The question is which biaxial strain in the (0001) plane gives Au5Sn (R32) a strain normal to the plane of 1.396 %, allowing a deviation of 0.400 %. I answer it with the unnamed code, at the HSE06 level. For this question I am restricted to runs at -3, -1.5, +1.5 and +3 %.

The first run, at +3 %, gives -4.343 %. The value so far is too low. Since a crystal that is stretched in a plane usually gets thinner across it, I move to -1.5 %, which gives 1.630 %. This meets the target of 1.396 % within the tolerance, so no further run is needed.